The biaxial strain in the (100) plane is sought at which Si5GeSn2 (Pm) has a volume per atom of 24.4 Å³ (tolerance 0.1 Å³). Runs are done with r2SCAN in GPAW. Only 0, +1.5, +3 and +4.5 % are available as settings for the runs.

At 0 %, the first calculation yields 23.8 Å³. The result so far is too low, and stretching a crystal usually gives it more volume. On that basis the search continues with +1.5 %, which returns 24.4 Å³. This is within tolerance of the target, and the search ends.